Here the aim is to adjust the pressure until the isotopically pure lattice thermal conductivity at 300 K of GaAlN2 (P-4m2) comes within 4.0 W/(m K) of 203.2 W/(m K). Each run is a calculation with PBEsol in VASP. In the present case, a calculation can be run at 0, 4, 8, 12 and 16 GPa only.

A first calculation is made at 0 GPa. The result is 141.0 W/(m K). With the first run at an end of the range and its result too low, the remaining candidates lie on one side. 8 GPa is run next and gives 181.5 W/(m K). If we draw a straight line through the last two runs, it meets the target at roughly 12.3 GPa. We therefore take the nearest available setting, 12 GPa, and obtain 200.8 W/(m K). Since this value is close enough to the target of 203.2 W/(m K), the search is complete. It took three runs.

To close this part, the runs are shown once more in a single table, in the order in which they were done.

| pressure (GPa) | lattice thermal conductivity at 300 K, single isotopes (W/(m K)) |
|---|---|
| 0 | 141.0 |
| 8 | 181.5 |
| 12 | 200.8 |